**Finding the strain along [0001] under uniaxial stress at which Si3C (P3m1) reaches a given Fermi velocity**

Si3C (P3m1): which strain along [0001] under uniaxial stress gives a Fermi velocity of 4.83 ×10⁵ m/s, to within 0.01 ×10⁵ m/s? Calculations with PBE in VASP 6.6.1 should answer this. We are restricted to -0.5, 0, +0.5 and +1 %. Any other setting cannot be run.

Began at 0 % and got 4.92 ×10⁵ m/s.

Since the value is too high and one run cannot show the trend, a run at +0.5 % follows. It gives 5.01 ×10⁵ m/s.

Drawing a straight line through the last two points puts the target near -0.50 %. The closest setting on offer is -0.5 %. Result: 4.83 ×10⁵ m/s.

This is close enough to 4.83 ×10⁵ m/s, so the search ends here, after three runs.